At which biaxial strain in the (0001) plane does the density of ZrTiMn2O6 (R3) come to 5.385 g/cm³, within 0.008 g/cm³? Calculations with LDA in VASP are used to answer this. Calculations are available only at the following settings: -1.5, -0.75, 0, +0.75 and +1.5 %.

The first setting tried is 0 %, and the value there is 5.309 g/cm³. Because stretching a crystal usually lowers its density, a value that is too low points the search towards -0.75 %, where the result is 5.348 g/cm³. A straight line through the last two runs reaches the target at about -1.46 %. The nearest available setting is -1.5 %, which gives 5.387 g/cm³. That is close enough to 5.385 g/cm³, and no further runs are made. In total three runs were needed.